**Share of Ge replaced by Sb as a means of setting the lattice parameter b of SiGe (C2/m)**

The aim is to determine the share of Ge replaced by Sb for which SiGe (C2/m) attains a lattice parameter b of 3.967 Å, within a tolerance of 0.005 Å. The calculations are carried out in GPAW with PBEsol. Calculations are available only at the following settings: 0, 5.56, 8.33 and 16.67 %.

At 16.67 %, the initial calculation yields 3.976 Å. At the extreme setting used first, the value was too high. This leaves only the settings on one side to be tried. The run at 5.56 % gives 3.940 Å.

With the target enclosed by the runs at 5.56 % and 16.67 %, the following calculation is made at the intermediate setting 8.33 %, giving 3.953 Å. The target of 3.967 Å is not reached within the tolerance at any available setting. It falls between the values obtained at 8.33 % and 16.67 %, which are neighbours in the list of settings. The setting 16.67 % gives the nearest value, 3.976 Å, and linear interpolation suggests about 13.4 % for the target.

The following table records every run discussed here, in the sequence of execution.

```
share replaced (%)  b (Å)
16.67               3.976
5.56                3.940
8.33                3.953
```